Screening crystals of four elements for a wanted mean nearest-neighbour distance

The task is to find, among 12 crystals of four elements, a crystal with a mean nearest-neighbour distance of 2.4808 Å, to within 0.0300 Å, calculating one candidate at a time with PBEsol in VASP 6.6.1.

To guide the choice, this is the mean atomic mass of every candidate, already known:

```
candidate            mean atomic mass (u)
SrCaPb2Se6 (I-42m)                  101.6
Cd4P6ICl (C2)                        66.5
CdBiS2I (C2/m)                      102.5
VIn2PO8 (Amm2)                       36.6
ZrHfV2S8 (P1)                        52.3
CdCu3Se2S2 (P3m1)                    65.6
Co2Cu3AgSb2 (R3m)                    82.5
Al2In4Sb5As (P3m1)                   99.7
Sc3TiAl2O9 (P4/mmm)                  25.4
CaPb2SbP (P3m1)                     121.4
Al2GaSbP2 (P3m1)                     51.2
Al4Ni2PtIr (Pmm2)                    76.6
```

Earlier results for crystals of four elements show that a higher mean atomic mass mostly goes with a larger mean nearest-neighbour distance, and we use that to pick the next candidate.

1. The first calculation is for VIn2PO8, and the result is 1.7045 Å.
2. Since that is too low, CdBiS2I, with a higher mean atomic mass of 102.5 u, is next. Result: 2.6633 Å.
3. The linear estimate from the last two results is a mean atomic mass of about 90.0 u. Of those left, Co2Cu3AgSb2 is nearest, with 82.5 u, and it comes out at 2.4776 Å.

That matches the target of 2.4808 Å, so this is the crystal the search was after.